This section determines the biaxial strain in the (001) plane at which the in-plane stress of Ti4CN (I-4m2) reaches 2.39 GPa, within 0.50 GPa. The question is answered by calculations with rSCAN in VASP 6.6.1. Only the settings -1, -0.5, +0.5 and +1 % are accessible to calculation.

The first run, at -0.5 %, gives -2.35 GPa. It is known that more stretching needs more tensile stress. As the value at this stage is too low, the search proceeds to +0.5 %, which gives 2.31 GPa. The value falls within the accepted tolerance, which brings the search to an end after two runs.